Take Mg3Al2O6 (R3m). We change its biaxial strain in the (0001) plane until the volume per atom is 10.58 Å³, within 0.02 Å³. The calculations are rigid-ion Morse, done in LAMMPS. Nothing between the listed points is computed. The available settings are -1.6, -0.8, 0, +0.8 and +1.6 %.

The first run is at +1.6 %. It gives 10.68 Å³.

The value came out too high. What we know is that stretching a crystal usually gives it more volume. So +0.8 % is the sensible next step. It gives 10.57 Å³.

So +0.8 % is our answer. Its value of 10.57 Å³ lies within the tolerance. That took two runs.

If we interpolate between the runs, we get about +0.873 % for exactly 10.58 Å³.